Which of 9 crystals of the Cu3Au type has a maximum zone-centre phonon frequency without LO shift of 204 cm⁻¹, within 5 cm⁻¹? The maximum zone-centre phonon frequency without LO shift is calculated with PBEsol in VASP 6.6.1, one candidate at a time. Earlier calculations provide the volume per atom for all candidates, as shown here.

| candidate | volume per atom (Å³) |
|---|---|
| YPb3 | 27.769 |
| SrSn3 | 27.373 |
| MgSn3 | 24.932 |
| YPt3 | 16.760 |
| CaSn3 | 25.802 |
| LuTl3 | 25.033 |
| TaAg3 | 17.145 |
| Sc3Zn | 20.370 |
| Cu3Pt | 12.344 |

Within crystals of the Cu3Au type, earlier data link a larger volume per atom with a lower maximum zone-centre phonon frequency without LO shift in most cases. This guides the choice, and the rule is not applied beyond crystals of the Cu3Au type. A first calculation for TaAg3 yields 140 cm⁻¹. The result falls short of the target. Next is Cu3Pt, whose volume per atom is smaller at 12.344 Å³, and it gives 240 cm⁻¹. This is too high, so a crystal with a larger volume per atom is next: YPt3, with 16.760 Å³. It gives 204 cm⁻¹. With this result the crystal meets the target of 204 cm⁻¹, after three runs in all.